## Using pressure to adjust the mean nearest-neighbour distance of Al8Co3Ni2Cu3 (Pmm2)

Our task is to find the pressure that brings the mean nearest-neighbour distance of Al8Co3Ni2Cu3 (Pmm2) to 2.4665 Å, within 0.0040 Å. Each trial is a calculation with SevenNet-0, run in SevenNet. Not every setting can be computed. The runs are limited to 0, 5, 10 and 20 GPa.

We start at 0 GPa. The result is 2.4946 Å.

Here the result is too high. Since pressure usually brings the atoms closer together, we can tell where to look rather than guess. The next run uses 5 GPa, and it yields 2.4683 Å.

This meets the target of 2.4665 Å within the tolerance. The search took two runs.